## Finding the biaxial strain in the (001) plane at which VCr3B3C (Amm2) reaches a target mean nearest-neighbour distance

Find the biaxial strain in the (001) plane at which VCr3B3C (Amm2) has a mean nearest-neighbour distance of 1.926 Å, within 0.002 Å. The runs use MACE-MPA-0 in MACE. Only the settings -1.6, -0.8, 0, +0.8 and +1.6 % can be used for runs.

Run 1, at 0 %, gives 1.937 Å. Because stretching a crystal usually moves its atoms apart, a result that is too high calls for −1.6 % next. It gives 1.916 Å. Drawing a straight line through the last two points puts the target near −0.84 %. We run the nearest setting, −0.8 %, and get 1.926 Å. Close enough to 1.926 Å, within the tolerance. Done.

The table below collects each run in turn, from first to last.

```
strain (%)  mean nearest-neighbour distance (Å)
0                                         1.937
−1.6                                      1.916
−0.8                                      1.926
```